# Search among crystals of space group P-3m1 for a given formation energy

Task: among 10 crystals of space group P-3m1, find one with a formation energy of -1.226 eV/atom ± 0.060 eV/atom. Candidates are calculated one by one with PBEsol in Quantum ESPRESSO. Earlier calculations give the volume per atom of all candidates. They are collected in the following table.

```
candidate  volume per atom (Å³)
Ca3Tl2Cd                  27.38
Ca3CdHg2                  26.02
HfTi2N3                   10.03
Zr3HfW2N6                 11.25
YScInN3                   12.63
ZrCu2P2                   14.99
Ge2Pb                     28.53
Li2MnO2                    9.10
Ba2SrF6                   18.33
Ti3AsO2                   11.65
```

Among crystals of space group P-3m1, earlier results indicate that a larger volume per atom mostly goes with a higher formation energy. The choice of candidates was guided by this.

For ZrCu2P2, taken first, the formation energy is found to be -0.731 eV/atom.

The value exceeds the target. A smaller volume per atom is chosen, that of Ti3AsO2 (11.65 Å³), giving -1.838 eV/atom.

A straight line through the last two results puts the target at a volume per atom of about 13.50 Å³. Of those left, YScInN3 comes nearest (12.63 Å³) and gives -1.245 eV/atom.

This matches the target within the tolerance, and the search ends with this crystal.